## Screening of crystals that contain arsenic for a target band gap

Which of 9 crystals that contain arsenic has a band gap of 0.694 eV, within 0.070 eV? Candidates were calculated one at a time using TASK in GPAW. All calculations used structures previously relaxed at the PBEsol level. The mean atomic mass was known for each candidate in advance:

\begin{tabular}{lrr}
\hline
candidate & structure & mean atomic mass (u) \\
\hline
GaBAs2 & R3m & 58 \\
SrCdAsBr & Pmm2 & 89 \\
ZrCoAs & half-Heusler & 75 \\
Al2SbAs & P-4m2 & 63 \\
AlIn2As3 & Cc & 80 \\
InAs & zinc blende & 95 \\
BAs & zinc blende & 43 \\
Ca6AsP2I3 & C2/m & 63 \\
Sc2AsPO8 & I-4m2 & 27 \\
\hline
\end{tabular}

Previous results for crystals that contain arsenic had shown that a higher mean atomic mass was mostly accompanied by a smaller band gap, and the next pick was based on this. Run one was done for GaBAs2 and gave 0.830 eV. The value was above the target. Al2SbAs followed, with a higher mean atomic mass of 63 u, and yielded 1.737 eV. Al2SbAs did not follow the rule of thumb: its result moved away from the target. The mean atomic mass alone was therefore not decisive, and further candidates were calculated. Since the value exceeded the target, AlIn2As3 was chosen for its higher mean atomic mass of 80 u. The result was 1.592 eV. Too high. The next candidate, InAs, had a higher mean atomic mass (95 u) and gave 0.679 eV. The requirement was met, and no further crystals were examined.